Locating a desired formation energy among crystals that contain aluminium

This section looks among 13 crystals that contain aluminium for one whose formation energy lies within 0.040 eV/atom of -0.710 eV/atom. Each candidate was calculated in turn with PBE in VASP. For each candidate, the volume per atom was already available from earlier calculations. These values are as follows.

```
candidate   structure  volume per atom (Å³)
Mn3AlC          Pm-3m                  11.0
AlGa2As2P        Imm2                  22.7
TiAl          WC type                  16.7
Al4Ga4P3N5         Pm                  14.4
Y4AlGa3N8         P-4                  14.3
Li2AlAgN2      Pmn2_1                  10.7
Al2Pt          I4/mmm                  15.3
TiAlCoPt         P4mm                  14.0
Pr3HoAlFe       F-43m                  26.4
AlCoAgPt         P4mm                  14.4
Al2GaInO6         R32                  10.2
Al2GaAuSb4         Cm                  30.2
Al8SbP7           R3m                  21.9
```

Earlier results for crystals that contain aluminium show that those with a larger volume per atom mostly have a higher formation energy, and I used this to guide the choice.

1. I began with Y4AlGa3N8, which gave -0.976 eV/atom.
2. The value was too low. Al2Pt has a larger volume per atom (15.3 Å³) and gave -0.722 eV/atom.

That places the crystal within the tolerance, and the search among the candidates ended there.